## Exercise: tuning the shear modulus of Al2Os (I4/mmm) through the share of Os replaced by Ru

Our target is a shear modulus of 109.17 GPa for Al2Os (I4/mmm), with a tolerance of 0.50 GPa. The quantity to vary is the share of Os replaced by Ru. Calculations are done with PET-OMAD-S in UPET. Only the settings 0, 25, 50, 75 and 100 % are available for the calculations.

We begin at 0 %. The result is 118.80 GPa.

The first setting lies at the end of the range. Its value is too high. So the search continues on the one side that is left, with 25 %. This gives 115.27 GPa.

We draw a straight line through the last two results. It meets the target near 68 %. We run at 75 %, the closest setting, and get 110.92 GPa.

A linear estimate from the last two runs gives about 95 %. The nearest setting we can use is 100 %. There the value is 108.93 GPa.

That is close enough to 109.17 GPa. No further run is needed.